The band gap of Bi2BrClO2 (single layer) is to reach 2.581 eV within 0.020 eV. The biaxial strain in its plane needed is found by calculations with PBEsol in VASP 6.6.1. Of all settings, only -2, -1, 0, +1 and +2 % can be used for runs.

At 0 %: 2.522 eV. The result is too low, but a single run does not give the direction. At −2 %: 2.668 eV. By a straight line through the last two runs, the target lies at about −0.8 %. Run at −1 %, the nearest available: 2.594 eV. That matches 2.581 eV within tolerance, and the search stops here, after three runs.